### Locating a target mean nearest-neighbour distance among crystals of three elements

Using PBEsol in VASP, candidates from 10 crystals of three elements are calculated one after another to find a mean nearest-neighbour distance of 1.975 Å, within 0.030 Å. Known in advance, the mean atomic mass of the candidates is shown below.

| candidate | structure | mean atomic mass (u) |
|---|---|---|
| MgZnO2 | Pmc2_1 | 30.42 |
| Si2SnC3 | I-4m2 | 35.15 |
| LuGa5Co | P4/mmm | 83.22 |
| LiAgS | P4/nmm | 48.96 |
| Mg5HgTe6 | Cm | 90.64 |
| La2YSe3 | Immm | 100.61 |
| Zr3Pd4Si2 | P-62m | 83.95 |
| AlGaPt | R-3m | 97.26 |
| AgWO3 | cubic perovskite | 67.94 |
| Ru12WMo3 | Pmm2 | 105.28 |

For crystals of three elements, earlier results point to a link: a higher mean atomic mass usually comes with a larger mean nearest-neighbour distance. The search uses this as a guide.

A first calculation, for La2YSe3, yields a mean nearest-neighbour distance of 2.915 Å.

With the result too high, MgZnO2 is chosen for its lower mean atomic mass of 30.42 u. It yields 1.968 Å.

That value lies close enough to 1.975 Å, and this crystal ends the search after two runs.